### Target minimum direct gap for Al4Sb2AsP (Cm) and the strain along [001] under uniaxial stress that gets there

We want the strain along [001] under uniaxial stress that brings the minimum direct gap of Al4Sb2AsP (Cm) to 0.986 eV, give or take 0.004 eV. Calculations with PBEsol, run in VASP, are used to find it. For reference, the available settings are -3, -1.5, 0, +1.5 and +3 %, and no others.

At 0 % the calculation returns 0.956 eV.

Too low so far. A second run at -1.5 % is needed to see which way to move. Result: 0.973 eV.

By a linear estimate the target sits at about -2.6 %, so the next run is at the nearest available setting, -3 %. Result: 0.985 eV.

That is near enough to 0.986 eV. Search finished after three runs.